For AlNiCu2 (F-43m), the pressure is sought that gives a volume per atom of 11.626 Å³ to within 0.020 Å³. Each setting is evaluated with PET-MAD-S 1.6 in UPET 0.3.1. Calculations are available only at 0, 1.5, 3 and 6 GPa, so the question can be answered only for these settings.

At 6 GPa, the initial calculation yields 11.204 Å³. As the result is too low and pressure lowers the volume per atom, the search moves to 1.5 GPa. That run gives 11.507 Å³. The last two runs, joined by a straight line, point to roughly -0.3 GPa. Since 0 GPa is the nearest setting available, it is calculated next and gives 11.620 Å³. With this value inside the tolerance, no further runs are needed.